Goal: a volume per atom of 25.468 Å³ (within 0.050 Å³) for Hg2SeS (P3m1), reached by changing the biaxial strain in the (0001) plane. Calculations were done with Stillinger-Weber in LAMMPS 22 Jul 2025. The possible settings were -3.6, -2.4, -1.2 and 0 %, and runs were restricted to these.

We started at 0 %, which gave 26.565 Å³. Because stretching a crystal usually gives it more volume and the last result was too high, the next setting followed directly: -2.4 %. Its run gave 25.858 Å³. A straight line through the last two runs reached the target at about -3.7 %. The nearest available setting was -3.6 %, which gave 25.501 Å³. With that, the target was met and the search was closed.